Sought here is a crystal among 9 crystals that contain silicon with a minimum direct gap of 4.662 eV, within 0.080 eV. Values come from RPBE in PySCF, one candidate at a time. Prior to these calculations, PBE was used to relax the structures.

Already known for every candidate is its mean atomic mass, given here.

```
candidate    structure  mean atomic mass (u)
Si3Ge              R3m                  39.2
SiGe3              R3m                  61.5
Si3Sn              R3m                  50.7
SiGe             P-6m2                  50.4
SiC        zinc blende                  20.0
RuSi             P2_13                  64.6
CaSc2Si2          P4mm                  37.2
BaSc2Si2          P4mm                  56.7
HfSiO4           P-4m2                  45.1
```

Guiding the choice is a trend from earlier results for crystals that contain silicon: those with a higher mean atomic mass mostly have a smaller minimum direct gap. For RuSi, the first candidate, the minimum direct gap is 0.331 eV. That is too low, so a crystal with a lower mean atomic mass is next: SiC, whose mean atomic mass is 20.0 u. It gives 4.619 eV. This is the crystal that was looked for. It meets 4.662 eV, and the search needed two runs.